Goal for BaS (rock salt): find the biaxial strain in the (111) plane at which its in-plane stress reaches 0.580 GPa, within 0.100 GPa. We calculate this with PBEsol in Quantum ESPRESSO 7.5. The available settings are limited to -1.5, -0.75, +0.75 and +1.5 %, and the answer must be sought among these.

Run 1 at −0.75 % gives −0.554 GPa. +0.75 % is the next setting to try, since the current value is too low and more stretching needs more tensile stress. It comes out at 0.534 GPa. This falls within the tolerance of the target, and the search ends after two runs.